Adjusting biaxial strain in the (0001) plane to reach a given mean nearest-neighbour distance in Cs2HfTiBr6 (P-3m1)

The biaxial strain in the (0001) plane that brings the mean nearest-neighbour distance of Cs2HfTiBr6 (P-3m1) to 2.882 Å ± 0.001 Å is sought, using PBEsol in GPAW 26.7.0. The answer must come from runs at -3, -2, -1 and 0 %, since these are the only settings that can be computed.

Run 1 is at 0 %: 2.888 Å. Stretching a crystal usually moves its atoms apart. As the value is too high, -2 % is the next setting to try. It gives 2.877 Å. A linear estimate from the last two runs puts the target at about -1.1 %. The run at -1 %, the closest setting, gives 2.882 Å. This is close enough to 2.882 Å. The search is complete.

The table gives every run from the preceding steps, ordered as they were performed.

| strain (%) | mean nearest-neighbour distance (Å) |
|---|---|
| 0 | 2.888 |
| -2 | 2.877 |
| -1 | 2.882 |